The task is to find, among 10 point defects in crystals that contain hafnium, one with a substitution energy of 6.79 eV within 0.10 eV. Candidates are calculated one by one with LDA in the unnamed code. From earlier calculations, the candidates have the following values of change in volume per atom:

| candidate | crystal structure | defect | change in volume (%) |
|---|---|---|---|
| HfTa2C3 | Immm | B-doped, −1.5% biaxial strain in the (001) plane, cell of 30 atoms | 0.29 |
| ZrHfC | Pmn2_1 | Na-doped, cell of 24 atoms | 0.74 |
| ZrHfAs3Se | Cmm2 | P-doped, +3% biaxial strain in the (110) plane, cell of 24 atoms | -0.30 |
| Hf4CN2 | I4/mmm | S-doped, cell of 35 atoms | 2.58 |
| Hf3TaNb2N6 | P3m1 | V-doped, cell of 48 atoms | -1.06 |
| HfMnO3 | R3c | Au-doped, cell of 40 atoms | 0.79 |
| ZrHf2Ti2N5 | R3m | Sn-doped, cell of 40 atoms | 0.83 |
| HfAl3 | I4/mmm | Mo-doped, cell of 40 atoms | -1.18 |
| Hf3Ti3N4O6 | Amm2 | F-doped, cell of 48 atoms | 0.39 |
| HfB2 | P6/mmm | Nb-doped, cell of 24 atoms | -0.89 |

For point defects in crystals that contain hafnium, earlier results link a larger change in volume per atom to a higher substitution energy in most cases. The choice of the next candidate follows this trend.

The search starts with Mo-doped HfAl3, which gives 1.12 eV.

To raise the result, a crystal with a larger change in volume per atom is taken: Sn-doped ZrHf2Ti2N5 (0.83 %). Its result is 6.75 eV.

Its result meets the target of 6.79 eV within the tolerance, and the search among the crystals ends.